Searching films with (11-20) faces for a given ionisation energy

Among 14 films with (11-20) faces, which one has an ionisation energy of 4.87 eV to within 0.04 eV? I find out by calculating candidates one by one with PBEsol, in VASP 6.6.1. For each candidate, the table gives its band gap from earlier calculations.

```
candidate	crystal structure	film	band gap (eV)
CdHgSeS(11-20)	P3m1	6.4 Å	1.5
AlGaIn2Sb4(11-20)	P3m1	8.9 Å	1.0
SiGe(11-20)	P3m1	5.9 Å, H-capped	1.4
NaBiS2(11-20)	–	8 Å, Bi at the surface	1.8
Si2GeSn(11-20)	R3m	8.1 Å, H-capped	1.0
Al3As2P(11-20)	P3m1	4.0 Å	2.0
Ga3AsP2(11-20)	P3m1	3.9 Å	1.7
Al2Ga2InAs5(11-20)	R3m	8.1 Å	1.0
Ga5AsP4(11-20)	R3m	7.8 Å	1.1
AlGa4P5(11-20)	R3m	7.7 Å	1.1
MgZn2O3(11-20)	P3m1	9.7 Å	1.6
GaAlSb2(11-20)	R3m	13.0 Å	0.5
InAlSb2(11-20)	R3m	11.2 Å	0.5
GaIn4Sb3As2(11-20)	R3m	4.4 Å	1.2
```

In earlier results for films with (11-20) faces, crystals with a larger band gap mostly had a higher ionisation energy. I rely on this when picking the next candidate.

For Al3As2P(11-20), the first candidate, the result is 5.78 eV.

Since the result lies above the target, I choose a candidate with a smaller band gap. It is Ga5AsP4(11-20) (1.1 eV), and the result is 5.27 eV.

Too high. I therefore pick GaAlSb2(11-20), whose band gap is smaller at 0.5 eV, and obtain 4.66 eV.

That is too low, so I turn to a crystal with a larger band gap: AlGaIn2Sb4(11-20), whose band gap is 1.0 eV. It gives 4.87 eV.

This is the crystal I was looking for.